Determination of the share of Bi replaced by Y yielding a specified volume per atom for Bi2SeO2 (I4/mmm)

For Bi2SeO2 (I4/mmm), the share of Bi replaced by Y that brings the volume per atom to 18.752 Å³ within 0.050 Å³ was sought through calculations with SevenNet-l3i5 in SevenNet 0.13.0. Runs are restricted to the settings 0, 25, 50, 75 and 100 %.

The first run, at 25 %, gave 18.895 Å³.

The result exceeds the target. Since one run cannot indicate the direction, a further run was made at 50 %, which yielded 18.771 Å³. The target of 18.752 Å³ was thus met within the tolerance, and no further runs were made.